**Finding the strain along [111] under uniaxial stress that gives LiCl (rock salt) the uniaxial stress we want**

So, for LiCl (rock salt): which strain along [111] under uniaxial stress brings its uniaxial stress to -0.67 GPa, to within 0.10 GPa? We'll work it out with PET-MAD-S 1.6, using UPET 0.3.1. We can only run it at -2, -1, +1 and +2 %, so those are the settings to pick from.

The first run, at +2 %, gives 1.25 GPa.
The value so far is too high, and we know that more stretching needs more tensile stress. That points us to +1 %, which gives 0.63 GPa.
The linear estimate from the last two runs puts the target at about -1.1 %. At -1 %, the nearest option, we get -0.60 GPa.
That's within the tolerance of the target, so we can stop here.

The table below lists every run described so far, in the order it was made.

| strain (%) | uniaxial stress (GPa) |
|---|---|
| 2 | 1.25 |
| 1 | 0.63 |
| -1 | -0.60 |